# Controlling the mean nearest-neighbour distance of LiMn2O3 (C2/c) by biaxial strain in the (100) plane

At what biaxial strain in the (100) plane does the mean nearest-neighbour distance of LiMn2O3 (C2/c) reach 2.023 Å within 0.002 Å? Runs with PBEsol in the unnamed plane-wave code settle this. Calculations are available only at 0, +1, +2 and +3 %, so the answer must be chosen from these settings.

Starting at +1 % gives 2.002 Å. The value so far is too low. Since stretching a crystal usually moves its atoms apart, the next run uses +3 %, which gives 2.023 Å. The target of 2.023 Å is thereby reached within the tolerance, after two runs in total.